**Looking through crystals that contain sulfur for a target degree of spin polarisation near the Fermi level**

Which of 9 crystals that contain sulfur has a degree of spin polarisation near the Fermi level of 88.5 %, within 3.0 %? We calculate the degree of spin polarisation near the Fermi level with PBE in SIESTA 5.4.2, one candidate at a time. For the structure relaxation, PBE+D3(BJ) was used, which is not the method behind the values shown here.

Before the search begins, the mean atomic mass is known for every candidate. The table lists these values.

| candidate | structure | mean atomic mass (u) |
|---|---|---|
| HfVS4 | C2/m | 60 |
| TiVSe3S | Pm | 61 |
| HfVS4 | P2/m | 60 |
| NbVSe2S2 | P3m1 | 61 |
| VWS4 | P-6m2 | 61 |
| ReMoSe2S2 | P-6m2 | 84 |
| ZrVSe2S2 | P-3m1 | 61 |
| HfVSe3S | Pm | 83 |
| VSnSe3S | Pm | 73 |

For crystals that contain sulfur, a higher mean atomic mass has mostly gone together with a lower degree of spin polarisation near the Fermi level in earlier results, and this helps us decide which candidate to try. We begin with NbVSe2S2. Its degree of spin polarisation near the Fermi level comes out as 16.6 %. Too low. The next choice is HfVS4 (C2/m), with a lower mean atomic mass of 60 u, and it yields 88.5 %. This crystal is the one we were looking for, so the search ends after two runs.